The task is to find the biaxial strain in the (0001) plane that brings the minimum direct gap of Li2HCl (R-3m) to 5.010 eV within 0.009 eV. I use HSE06@PBE in GPAW 26.7.0 for each run. I took the crystal structures from earlier relaxations with PBEsol. I can only carry out calculations at 0, +1, +2 and +3 % and at no other setting.

The first run, at +1 %, gives 5.074 eV. Since the result is too high and a single run shows no direction, I add a run at +3 %. It yields 4.984 eV. From the last two points, a straight line gives roughly +2.4 %. The closest setting I can use is +2 %, and it gives 5.029 eV. The target of 5.010 eV lies between the results for +2 % and +3 %, which are neighbouring settings, but neither result is within the tolerance. The closest is +2 %, with 5.029 eV. A straight line between the two results reaches the target at about +2.4 %.